Using CHGNet 0.3.0 in the chgnet package, I searched for the biaxial strain in the (0001) plane at which the calculated strain normal to the plane of BaZrNi10 (P6/mmm) equals -0.8 % to within 0.2 %. Calculations can be carried out only at the following settings: -2, -1, +1 and +2 %.

My first run used +2 % and gave a value of -1.8 %.

Given that a crystal that is stretched in a plane usually gets thinner across it, and that the value so far was too low, the appropriate next setting was +1 %. At this setting I found -0.9 %. This lies within the tolerance around the target of -0.8 %, so I ended the search after two runs.